Out of 13 crystals of space group I-4m2, we look for one with a band gap of 0.8 eV, within 0.1 eV, and compute the band gap one candidate at a time with r2SCAN in VASP. The table below collects the mean nearest-neighbour distance of each candidate, as earlier calculations give it.

| candidate | mean nearest-neighbour distance (Å) |
|---|---|
| Si2Ge | 2.3790 |
| Zr2Hf2CN2 | 2.2512 |
| B3AsN2 | 1.7064 |
| GeSb2Te2Se2 | 2.8827 |
| Si2Ge3Sn | 2.4576 |
| AlIn2N3 | 2.0389 |
| MgCd2Se3 | 2.6147 |
| Sc3Ga5N8 | 1.9897 |
| Hg5Te4Se | 2.8042 |
| CdCu4O5 | 1.9665 |
| GeBi2Se4 | 2.8544 |
| CuPtTeS | 2.4987 |
| YNbO4 | 2.0134 |

Here the mean nearest-neighbour distance helps us. For crystals of space group I-4m2, earlier results show that a larger mean nearest-neighbour distance mostly means a smaller band gap, so we pick candidates accordingly. The first candidate is GeBi2Se4, which gives 0.0 eV. That is too low, so we pick a crystal with a smaller mean nearest-neighbour distance: Si2Ge3Sn, at 2.4576 Å, which gives 0.4 eV. A straight line through the last two results aims at a mean nearest-neighbour distance near 2.0608 Å. So we run AlIn2N3, whose mean nearest-neighbour distance of 2.0389 Å is the closest left, and get 0.9 eV. This crystal meets 0.8 eV, and we need to look no further.